### Screening crystals of space group P-3m1 that contain tellurium by longitudinal speed of sound

Among 9 crystals of space group P-3m1 that contain tellurium, we look for one with a longitudinal speed of sound of 2.8 km/s ± 0.1 km/s. Candidates are calculated one by one with PET-OMat-S in UPET.

For all candidates, the mean atomic mass is already available:

| candidate | mean atomic mass (u) |
|---|---|
| CdPb2Te3 | 152 |
| Fe5NiTe6 | 92 |
| Zn2SnTe2Se | 97 |
| Cd2SnTe2Se | 113 |
| CdPb2Te2Se | 143 |
| PdPtTe4 | 135 |
| Hg2SnTe2Se | 142 |
| AlAgTe2 | 98 |
| GeSn2Te2Se | 107 |

The choice uses a trend from earlier results for crystals of space group P-3m1 that contain tellurium: where the mean atomic mass is higher, the longitudinal speed of sound is mostly lower.

The search starts with Fe5NiTe6, which gives 3.1 km/s.

The value exceeds the target, so the choice moves to a higher mean atomic mass. Cd2SnTe2Se (113 u) gives 3.3 km/s.

Against the rule of thumb, the result for Cd2SnTe2Se lies further from the target. Mean atomic mass alone does not decide the outcome, and the search goes on. Since the value is too high, the next candidate has a higher mean atomic mass: CdPb2Te3, with 152 u. Result: 2.7 km/s.

This matches the target of 2.8 km/s, so this crystal is the one sought. The search ends after three runs.